Search over biaxial strain in the (001) plane for the wanted shear modulus of Mg2ZnO3 (I4/mmm)

For Mg2ZnO3 (I4/mmm), we are looking for the biaxial strain in the (001) plane that gives a shear modulus of 95.14 GPa within 0.50 GPa. Each run is a PBEsol calculation in Quantum ESPRESSO 7.5. We can carry out the calculations at 0, +0.75, +1.5 and +2.25 %, and at no other settings.

We started at +0.75 % and got 101.47 GPa. Too high so far. To see which way the value moves, we ran a second point at +2.25 % and got 94.94 GPa. That is within the tolerance, so the search ends here after two runs.